Which of the crystals of the NiAs type came closest to the wanted Drude plasma energy

Which of 9 crystals of the NiAs type had a Drude plasma energy of 5.044 eV, within 0.080 eV? To find out, we calculated the Drude plasma energy of one candidate at a time, using r2SCAN in the unnamed code. We began by looking up the Fermi velocity of each candidate, which earlier calculations had already provided. These values are collected here.

```
candidate,mean Fermi velocity (×10⁵ m/s)
ZrN,6.3
TiS,2.7
IrSn,8.5
CuPt,2.8
TaN,5.0
HfS,5.3
NbPt,3.8
VP,2.4
ZrAs,4.6
```

Among crystals of the NiAs type, a higher Fermi velocity had mostly gone together with a higher Drude plasma energy in earlier results. This pattern helped us decide which candidate to try.

We began with HfS and obtained a Drude plasma energy of 3.888 eV. Too low. We moved to a crystal with a higher Fermi velocity and chose IrSn, at 8.5 ×10⁵ m/s. Its result was 6.442 eV. Using a linear estimate from the last two results, we expected the target at a Fermi velocity of about 6.7 ×10⁵ m/s. Among the remaining candidates, ZrN was nearest, at 6.3 ×10⁵ m/s. It gave 5.019 eV. Its result fell within the tolerance of the target, and we ended the search after three runs.